Among 9 crystals that contain zirconium, one with a maximum zone-centre phonon frequency without LO shift of 559.3 cm⁻¹ within 20.0 cm⁻¹ is sought. PET-OMat-S calculations in UPET 0.3.1 treat one candidate at a time.

Known mean nearest-neighbour distance of the candidates, from earlier calculations:

\begin{tabular}{lr}
\hline
candidate & mean nearest-neighbour distance (Å) \\
\hline
ScZr2AgO6 (I-42m) & 2.17 \\
ZrCo6SiGe5 (P6mm) & 2.44 \\
Zr2Nb2WC5 (R-3m) & 2.26 \\
ZrHf2C3 (I4/mmm) & 2.32 \\
Zr5TiN6 (C2/m) & 2.24 \\
Zr2GaSi3 (C2/m) & 2.60 \\
Zr2InSe3 (P-3m1) & 2.84 \\
ZrRuBi (P-62m) & 2.81 \\
ZrTiPb2S6 (Amm2) & 2.43 \\
\hline
\end{tabular}

Within crystals that contain zirconium, earlier data link a larger mean nearest-neighbour distance with a lower maximum zone-centre phonon frequency without LO shift in most cases. This guides the choice, and the rule is not applied beyond crystals that contain zirconium.

1. The search begins with Zr2InSe3, whose maximum zone-centre phonon frequency without LO shift comes out at 240.7 cm⁻¹.
2. Too low: the search moves to a smaller mean nearest-neighbour distance, choosing ZrTiPb2S6 (2.43 Å). The result is 383.4 cm⁻¹.
3. Below target, so a smaller mean nearest-neighbour distance is needed. ScZr2AgO6, at 2.17 Å, gives 776.9 cm⁻¹.
4. By linear estimate from the last two results, the target lies near a mean nearest-neighbour distance of 2.31 Å. The closest remaining candidate, ZrHf2C3 at 2.32 Å, gives 612.6 cm⁻¹.

No untried candidate has a mean nearest-neighbour distance between 2.32 Å and 2.43 Å, the interval indicated by the search rule and the results obtained. The search stopped after four runs. Closest value: 612.6 cm⁻¹, for ZrHf2C3.